# Screening crystals of space group Pmm2 that contain phosphorus for a chosen density

Among 12 crystals of space group Pmm2 that contain phosphorus, I looked for one with a density of 4.294 g/cm³ (within 0.100 g/cm³), calculating the candidates one after another with PBE in VASP.

The mean atomic mass, known beforehand for all candidates, is given in the table below.

\begin{tabular}{lr}
\hline
candidate & mean atomic mass (u) \\
\hline
Cd4PTe2Br & 102.0 \\
Al3BAs2P2 & 37.9 \\
In4As3P & 89.4 \\
Al3AsP2 & 36.3 \\
Al2In2AsP3 & 56.4 \\
KYPt2P2 & 96.7 \\
Ca2Li2AsP & 33.3 \\
Al3In3Sb2AsP3 & 69.7 \\
Ga3InAs3P & 72.5 \\
In4SbP2N & 82.1 \\
Ga2In2SbAs2P & 84.0 \\
ZnSnSbP & 84.2 \\
\hline
\end{tabular}

Since earlier results for crystals of space group Pmm2 that contain phosphorus show that a higher mean atomic mass mostly comes with a higher density, that relation is used to decide which candidate to try.

1. The search begins with In4As3P, for which the density is 5.149 g/cm³.
2. The result is too high, so a crystal whose mean atomic mass is lower comes next. That is Ga3InAs3P (72.5 u), which gives 4.936 g/cm³.
3. As the result lies above the target, the search continues with Al2In2AsP3, where the mean atomic mass is lower at 56.4 u, and obtains 3.885 g/cm³.
4. From a straight line through the last two points, the target should lie at a mean atomic mass of around 62.7 u. Al3In3Sb2AsP3, at 69.7 u, is the closest of those left and gives 4.331 g/cm³.

That matches the target of 4.294 g/cm³, and the search ends after four runs.